The target is a Debye temperature of 319.6 K, within 7.0 K. There are 14 crystals that contain phosphorus to choose from. Each is calculated in turn with SevenNet-0 in SevenNet.

All candidates have a known mean atomic mass. The table gives these values.

```json
[
  {"candidate": "KBa4P3O", "structure": "I4/mcm", "mean atomic mass (u)": 77.48},
  {"candidate": "In3AsPN", "structure": "Imm2", "mean atomic mass (u)": 77.39},
  {"candidate": "In2AsP", "structure": "R3m", "mean atomic mass (u)": 83.88},
  {"candidate": "Al2In3As2P3", "structure": "Cm", "mean atomic mass (u)": 64.12},
  {"candidate": "Zn2PBr", "structure": "P-6m2", "mean atomic mass (u)": 60.41},
  {"candidate": "Al8SbP7", "structure": "Cm", "mean atomic mass (u)": 34.65},
  {"candidate": "Al5GaAs3P3", "structure": "P31m", "mean atomic mass (u)": 43.53},
  {"candidate": "Al5As4P", "structure": "I-4", "mean atomic mass (u)": 46.56},
  {"candidate": "Al4SbAs2P", "structure": "P3m1", "mean atomic mass (u)": 51.31},
  {"candidate": "Al5SbP2N2", "structure": "R3m", "mean atomic mass (u)": 34.66},
  {"candidate": "GaIn5As5P", "structure": "Cm", "mean atomic mass (u)": 87.45},
  {"candidate": "Ta2V2Si4As3P", "structure": "I4mm", "mean atomic mass (u)": 69.32},
  {"candidate": "InP", "structure": "wurtzite", "mean atomic mass (u)": 72.90},
  {"candidate": "AlInAsP", "structure": "P3m1", "mean atomic mass (u)": 61.92}
]
```

Earlier results for crystals that contain phosphorus show a trend. Those with a higher mean atomic mass mostly have a lower Debye temperature. We use this to guide the choice.

We start with GaIn5As5P, which gives 214.8 K. The result is below the target. The next choice is AlInAsP, with a lower mean atomic mass of 61.92 u. It gives 288.6 K. By a linear estimate, the target needs a mean atomic mass of about 51.20 u. Among the remaining crystals, Al4SbAs2P is closest at 51.31 u. Its result is 315.1 K. This crystal meets the target. The search took three runs.